Finding the biaxial strain in the (001) plane that gives K2Se (antifluorite) its target mean nearest-neighbour distance

The question for K2Se (antifluorite) is at which biaxial strain in the (001) plane its mean nearest-neighbour distance reaches 3.3111 Å, within 0.0030 Å. We answer it with PET-OMAD-S calculations in UPET 0.3.1. Keep in mind that the calculations can only be done at 0, +1.2, +2.4 and +3.6 %.

The first run, at 0 %, gives 3.2964 Å. So far the result is too low. We know that stretching a crystal usually moves its atoms apart, so that points to +1.2 % as the next setting. It gives 3.3131 Å.

Close enough to the target of 3.3111 Å, so we are done after two runs. Interpolated between runs, the setting for exactly 3.3111 Å comes to about +1.06 %.